Which pressure brings Sn3PbTe4 (Pm-3m) to the target volume per atom?

We want the pressure that brings the volume per atom of Sn3PbTe4 (Pm-3m) to 29.9 Å³, allowing 0.2 Å³ either way. Calculations with PET-OMat-S in UPET settle this. The workflow supports runs at 0, 1.5, 3 and 6 GPa and at no other settings.

Our first run is at 0 GPa and gives 33.6 Å³. With the value too high at this point, the physics helps: pressure lowers the volume per atom. Following that, the next setting is 3 GPa, which gave 31.4 Å³. Drawing a straight line through the last two results puts the target at about 5.0 GPa. We run at 6 GPa, the closest setting available, and get 29.8 Å³. With that, the result is within the tolerance and the search is done.

All of the runs mentioned above are gathered in the following table, in the order they were made.

| pressure (GPa) | volume per atom (Å³) |
|---|---|
| 0 | 33.6 |
| 3 | 31.4 |
| 6 | 29.8 |